## Searching crystals that contain aluminium for a target minimum direct gap

Among 10 crystals that contain aluminium, we look for one with a minimum direct gap of 4.503 eV within 0.100 eV. SCAN calculations in VASP handle one candidate after the other.

The following table lists the mean nearest-neighbour distance for each candidate, taken from earlier calculations.

```
candidate  structure  mean nearest-neighbour distance (Å)
La2AlBiO6      P-6m2                                 2.14
AlBiO3        I4/mcm                                 2.01
GaAlAs2         P3m1                                 2.45
Al3SbAsP        P3m1                                 2.45
Al2BAsP2       I-4m2                                 2.23
AlH2F         P4/mmm                                 1.71
TiAl2PbO6     P4/mmm                                 1.96
GaAlN2          P3m1                                 1.90
BaTiAl2O6     P4/mmm                                 1.98
LuAl3O6           R3                                 1.89
```

In earlier results, crystals that contain aluminium whose mean nearest-neighbour distance is larger mostly show a minimum direct gap that is smaller. The choice of candidates relies on this.

The search begins with GaAlAs2, which gives 1.008 eV. To raise the value, the next candidate is TiAl2PbO6, with a smaller mean nearest-neighbour distance of 1.96 Å. It gives 1.105 eV. Too low, so we choose AlH2F, whose mean nearest-neighbour distance is smaller at 1.71 Å. Its result is 4.462 eV. This crystal reaches the target of 4.503 eV within the tolerance, and the search stops.